Target: density of Ga2Te5 (I4/m) equal to 5.899 g/cm³, tolerance 0.007 g/cm³. Variable: strain along [001] under uniaxial stress. Method: PBEsol. Program: CP2K 2026.2. Runs are available only at the following settings: -1.2, 0, +1.2 and +2.4 %.

At 0 %, the calculated value is 5.940 g/cm³. Because stretching a crystal usually lowers its density, and the value obtained so far is too high, the search moves to +2.4 %. This run gives 5.848 g/cm³. Assuming a linear dependence between the last two runs gives +1.1 %. The closest setting available, +1.2 %, yields 5.896 g/cm³. The result agrees with the target of 5.899 g/cm³ within the tolerance. The search is complete after three runs.